### Adjusting biaxial strain in the (001) plane to reach a chosen strain normal to the plane in Al5CuWMo (P4/mmm)

The task was to determine at which biaxial strain in the (001) plane Al5CuWMo (P4/mmm) has a strain normal to the plane of -0.66 % to within 0.07 %. I answered it with LDA runs in SIESTA. Only the settings -1.6, -0.8, +0.8 and +1.6 % are open to me for calculations.

I began with a run at -1.6 %, which gave 0.69 %. So far the result is too high. It is known that a crystal that is stretched in a plane usually gets thinner across it. On that basis I continued with +0.8 %, which gave -0.35 %. The linear estimate from the two latest runs is +1.52 %. Taking the nearest setting, +1.6 %, I obtained -0.70 %. The result lies within the tolerance of the target, so no further runs are needed.